For WMoTe2Se2 (P3m1), the biaxial strain in the (0001) plane giving an effective hole mass of 1.198 mₑ within 0.008 mₑ is sought by calculation (PBE+D3(BJ), GPAW). Settings that can be run are limited to -1.5, -1, -0.5 and 0 %.

Starting at 0 %, the result is 1.035 mₑ. The starting setting was the end of the available range, and its value was too low. The search can move in one direction only. Next: −0.5 %, giving 1.085 mₑ. A linear estimate gives about −1.63 %. Run at −1.5 %, nearest possible: 1.196 mₑ. That meets the target 1.198 mₑ within tolerance. Search stopped after three runs.

All runs described above are listed below in the order they were made.

\begin{tabular}{lr}
\hline
strain (\%) & hole mass (mₑ) \\
\hline
0 & 1.035 \\
-0.5 & 1.085 \\
-1.5 & 1.196 \\
\hline
\end{tabular}